We looked for a crystal among 8 crystals of space group Immm whose density of states near the Fermi level is 0.603 states/eV per atom, with a tolerance of 0.010 states/eV per atom. Each candidate was calculated in turn with optB88-vdW in CP2K.

For each candidate, the volume per atom is known from previous calculations:

| candidate | volume per atom (Å³) |
|---|---|
| NbPd2 | 15.90 |
| HfTa2C3 | 11.47 |
| TaPd2 | 15.87 |
| VPd2 | 14.47 |
| HfTi4N5 | 10.07 |
| TaNb2C3 | 11.24 |
| TaNb2N3 | 10.82 |
| TaNb2P3 | 16.52 |

To pick candidates, we used a trend from earlier results for crystals of space group Immm. There, a larger volume per atom mostly comes with a higher density of states near the Fermi level. We started with NbPd2, which gives 0.630 states/eV per atom. This is higher than we want, so we went to TaPd2, whose volume per atom of 15.87 Å³ is smaller. We get 0.598 states/eV per atom. This crystal fits the target of 0.603 states/eV per atom, and the search ends after two runs.